Target: an ionisation energy of 5.39 eV, with a tolerance of 0.10 eV. Candidates: 9 films with (110) faces. Each is calculated in turn with PBEsol in SIESTA. The crystal structures had been relaxed with PBE before these calculations. Earlier calculations give the following values of band gap for the candidates:

| candidate | crystal structure | film | band gap (eV) |
|---|---|---|---|
| TiC(110) | zinc blende | 6.7 Å | 0.334 |
| CsNaAu2(110) | P4/mmm | 5.6 Å | 0.295 |
| MgSnP2(110) | I-42d | 8.4 Å | 1.074 |
| GaInN2(110) | I-42d | 6.8 Å | 0.850 |
| In2Ge2O7(110) | C2/m | 10.6 Å | 1.345 |
| GaAs(110) | zinc blende | 8.1 Å | 1.116 |
| GeSn(110) | zinc blende | 8.8 Å, H-capped | 0.611 |
| In2Si2O7(110) | C2/m | 5.2 Å | 1.764 |
| GaP(110) | zinc blende | 7.8 Å | 1.223 |

Among films with (110) faces, a larger band gap has mostly gone with a higher ionisation energy in earlier results, and this guides which candidate we try. Candidate one: TiC(110). Result: 3.39 eV. The result is below the target, which points to a crystal with a larger band gap. For MgSnP2(110), with a band gap of 1.074 eV, the value obtained is 5.30 eV. This is the crystal we were looking for, so the search ends here.